Choice of a crystal with a prescribed bulk modulus from crystals that contain lanthanum

To find which of 10 crystals that contain lanthanum has a bulk modulus of 195.68 GPa within 5.00 GPa, I calculated the candidates one by one using MACE at the MACE-MPA-0 level. The formation energy of each candidate is known from earlier calculations and is listed in the following table.

<table>
<tr><th>candidate</th><th>structure</th><th>formation energy (eV/atom)</th></tr>
<tr><td>LaTiRu2O6</td><td>R3</td><td>-2.09</td></tr>
<tr><td>Li2LaIn</td><td>Heusler</td><td>-0.33</td></tr>
<tr><td>LaYRu4As4</td><td>C2/m</td><td>-0.74</td></tr>
<tr><td>LaGa3</td><td>Cu3Au type</td><td>-0.50</td></tr>
<tr><td>LaY3P4</td><td>I4/mmm</td><td>-1.60</td></tr>
<tr><td>LaSm</td><td>R-3m</td><td>0.00</td></tr>
<tr><td>NaLaRu2O6</td><td>P4/mmm</td><td>-1.80</td></tr>
<tr><td>LaCd2SbO6</td><td>R-3</td><td>-1.97</td></tr>
<tr><td>LaTi2AuO6</td><td>P4/mmm</td><td>-2.73</td></tr>
<tr><td>La7Co3</td><td>P6_3mc</td><td>-0.13</td></tr>
</table>

The choice was guided by earlier results for crystals that contain lanthanum, in which a higher formation energy mostly came with a lower bulk modulus. I began with LaSm, which gave 29.26 GPa. The value was too low. LaTi2AuO6 has a lower formation energy (-2.73 eV/atom) and gave 196.09 GPa. With this result inside the tolerance, this crystal is the one sought, found after two runs.